## A crystal with a chosen shear modulus among crystals of space group P4/mmm that contain molybdenum

The task in this entry is to find, among 13 crystals of space group P4/mmm that contain molybdenum, one whose shear modulus is 77 GPa within 3 GPa. Each candidate is calculated separately with PET-MAD-S 1.6 in UPET 0.3.1. The following table collects the formation energies of the candidates, taken from earlier calculations.

| candidate | formation energy (eV/atom) |
|---|---|
| VZn6Mo | -0.1006 |
| Cu2RuMo | 0.3409 |
| TaMoC2 | -0.3102 |
| Nb2RuMo | -0.2612 |
| NbMoC2 | -0.2798 |
| NbMo5 | -0.0412 |
| PtRhMo6 | 0.0436 |
| AlMo3 | -0.0362 |
| TiRu2Mo | -0.3155 |
| TiMo3 | -0.1209 |
| Ti2TaMo3 | -0.1122 |
| ZrMoC2 | -0.4234 |
| TaW2Mo3 | -0.0794 |

Earlier results for crystals of space group P4/mmm that contain molybdenum show that those with a higher formation energy mostly have a lower shear modulus, and I use this to guide the choice.

Beginning with Cu2RuMo, I get 40 GPa. Too low. I therefore pick PtRhMo6, whose formation energy is lower at 0.0436 eV/atom, and obtain 59 GPa. A linear estimate from the last two results places the target near a formation energy of -0.2381 eV/atom. The closest remaining candidate is Nb2RuMo (-0.2612 eV/atom). It gives 81 GPa. Since the result lies above the target, I choose a candidate with a higher formation energy. It is TiMo3 (-0.1209 eV/atom), and the result is 77 GPa. This crystal meets the target of 77 GPa, so the search ends here.